This section describes how I searched for the number of layers at which the band gap of MoSe2 (P6_3/mmc) equals 1.37 eV within 0.03 eV, with calculations at the rVV10 level in Quantum ESPRESSO. Only 1, 2, 3 and 4 layers can be used as settings.

Starting at 3 layers, I obtain 0.95 eV. Because the result is too low and a single point gives no direction, the next run was at 1 layer. It yields 1.39 eV. That is close enough to the target of 1.37 eV, and no further runs were needed.